## Using biaxial strain in the (10-10) plane to steer PdMoGe (P-62m) toward a chosen volume per atom

Target: a volume per atom of 15.1 Å³ for PdMoGe (P-62m), with a tolerance of 0.1 Å³. The setting to vary is the biaxial strain in the (10-10) plane, and the calculations use PBE in Quantum ESPRESSO 7.5. Only the settings -3, -1.5, 0, +1.5 and +3 % are available, so the search is limited to these values.

Run one is at 0 %. It gives 15.5 Å³. Because stretching a crystal usually gives it more volume and the current value is too high, the next setting to try is -1.5 %. This yields 15.3 Å³. The linear estimate from the last two runs puts the target near -3.0 %. We run at -3 %, the closest setting available, and get 15.1 Å³. This meets the target of 15.1 Å³ within the tolerance. The search is complete.